Searching among crystals that contain lithium for a given mean nearest-neighbour distance

To find a mean nearest-neighbour distance of 2.6656 Å, within 0.0200 Å, among 8 crystals that contain lithium, we calculate the mean nearest-neighbour distance of single candidates in turn, with PBEsol in GPAW.

The table below lists the mean atomic mass of each candidate, which is already known.

```
candidate	structure	mean atomic mass (u)
Li5TaO5	C2/m	26.88
LiMgP	half-Heusler	20.74
LiSi	Immm	17.51
Li2Al3Ag3	Pmmn	52.30
Li8Cd4Pd3Sn	Pm-3m	58.95
Li4HgRh2Pb	R3m	80.17
LiYTeO	P3m1	59.86
LiIn2Cd	F-43m	87.25
```

We let earlier results for crystals that contain lithium guide the choice. In those, a higher mean atomic mass mostly came with a larger mean nearest-neighbour distance.

Starting with LiYTeO, we obtain 2.1708 Å. Since we are below the target, we choose a crystal with a higher mean atomic mass. LiIn2Cd, at 87.25 u, gives 3.0451 Å. A straight line through the last two results puts the target at a mean atomic mass of about 75.36 u. Among the crystals left, Li4HgRh2Pb comes nearest, with 80.17 u, and it gives 2.6796 Å. This is the crystal we were looking for, and the search ends here after three runs.